Among 10 crystals that contain hafnium, the search is for a crystal with a band gap of 0.9 eV, allowing 0.1 eV. Each candidate's band gap is computed in turn with HSE06@PBE in GPAW 26.7.0. All structures entered the calculations already relaxed, the relaxation having been done with PBE+D3(BJ).

The table below gives the known mean atomic mass of every candidate.

| candidate | mean atomic mass (u) |
|---|---|
| ZrHf3Se8 (P2/m) | 104.9 |
| HfPt2Se5S (Cm) | 110.6 |
| HfSeS (P6_3mc) | 96.5 |
| ZrHf2S6 (P-31m) | 71.2 |
| ZrHfSe2S2 (P3m1) | 82.0 |
| ZrHfSe3S (P3m1) | 89.8 |
| HfPtSe2S2 (P2/m) | 99.3 |
| HfSn4S10 (P-3m1) | 64.9 |
| Hf3TeS5 (R3) | 91.5 |
| Hf4PtSe2S8 (Cm) | 88.2 |

The choice of candidates is guided by a trend seen in earlier results for crystals that contain hafnium, in which a higher mean atomic mass is mostly accompanied by a smaller band gap. The search starts with ZrHfSe3S, which gives 1.1 eV. With the value above the target, HfSeS is chosen for its higher mean atomic mass of 96.5 u. Its result is 1.3 eV. Here the rule of thumb fails: HfSeS moves the result away from the target, showing that the mean atomic mass does not tell the whole story. The search carries on. With the value above the target, HfPt2Se5S is chosen for its higher mean atomic mass of 110.6 u. Its result is 0.5 eV. The target should lie near a mean atomic mass of 103.5 u, by a straight line through the last two results. ZrHf3Se8 has 104.9 u, the nearest value left. The calculation gives 0.9 eV. This crystal fulfils the requirement, and no further candidates need to be examined.